Target minimum direct gap: a search among crystals that contain antimony

This workflow searches 13 crystals that contain antimony for a minimum direct gap of 4.909 eV, accepting results within 0.100 eV. Each candidate is calculated in turn with PBE0@PBE in GPAW 26.7.0. Structural relaxation was carried out separately, using LDA, before the properties were calculated.

The mean atomic mass of each candidate is already known and is listed below.

```
candidate        structure  mean atomic mass (u)
Al3Sb2As              Imm2                  66.6
Al2InSb3              P3m1                  89.0
B3SbAsP               P3m1                  43.3
AlSb           zinc blende                  74.4
SrLiSb                Pnma                  72.1
TaAg3Sb2O9           P-3m1                  59.5
Al4GaSb5              Imm2                  78.6
AlGa3Sb4              Amm2                  90.4
Ba6Na2BiSbO12          R-3                  63.3
Al3GaSbAs3              Cm                  62.1
Na3TaSb2O9           P-3m1                  42.5
CsHgSbSe3           Cmc2_1                 115.4
K3TaSb2O9            P-3m1                  45.7
```

In earlier results for crystals that contain antimony, crystals whose mean atomic mass is higher mostly have a minimum direct gap that is smaller. This trend steers the search.

The first candidate is AlSb, with a calculated minimum direct gap of 3.073 eV. The result lies below the target. We therefore move to a lower mean atomic mass and try Na3TaSb2O9 (42.5 u), which gives 4.969 eV. As this falls within the tolerance, the search ends with this crystal after two runs.